To find the strain along [010] under uniaxial stress that gives MgZn7O8 (Pm) a transverse strain of -0.313 % (within 0.050 %), I ran a series of PET-OMat-S calculations in UPET. Only the following settings can be run: -1.6, -0.8, +0.8 and +1.6 %.

The first calculation is at -0.8 % and yields 0.252 %. So far the result is too high, and because a crystal that is stretched in one direction usually shrinks across it, the search moves to +1.6 %. That run gives -0.571 %. From a straight line through the two most recent results, the target should be at about +0.85 %. The run at +0.8 %, as close as possible to that, gives -0.284 %. That counts as a match for the target, and the search is finished after three runs.